# Finding the biaxial strain in the (0001) plane that gives GaSe (P-6m2) a target mean nearest-neighbour distance

The target here is a mean nearest-neighbour distance of 2.4762 Å for GaSe (P-6m2), accepted within 0.0010 Å. Runs at different values of the biaxial strain in the (0001) plane are calculated with PBE+D3(BJ) in VASP 6.6.1 until one meets it. Runs are available only at the following settings: 0, +1.2, +2.4 and +3.6 %.

Starting at 0 %, the calculation returns 2.4599 Å.

Because stretching a crystal usually moves its atoms apart, and the value so far is too low, the workflow moves to +1.2 %. This run gives 2.4677 Å.

A straight line through the last two runs reaches the target at about +2.5 %. The nearest available setting is +2.4 %, which gives 2.4755 Å.

This value matches 2.4762 Å within the tolerance, which ends the search.

The runs discussed so far appear below, listed in the order in which they were made.

```
strain (%)  mean nearest-neighbour distance (Å)
0                                        2.4599
1.2                                      2.4677
2.4                                      2.4755
```